## Adjusting thickness of a film with (10-10) faces to reach a target work function in Zr3Te2S (R32)

At which thickness of a film with (10-10) faces does Zr3Te2S (R32) have a work function of 3.995 eV, to within 0.030 eV? Calculations with PBEsol in VASP 6.6.1 are used to answer this. Relaxation of the structures had been done with PBE before this step. For now, the runs are limited to the settings 3.7, 5.5, 7.4 and 9.2 Å.

The first run, at 7.4 Å, gives 3.761 eV.

Next comes 9.2 Å, because the value is too low and one run alone does not tell which way to go. This gives 3.665 eV.

Wrong direction. Turning to the other side, 5.5 Å gives 3.978 eV.

The search is complete after three runs, since the value meets the tolerance.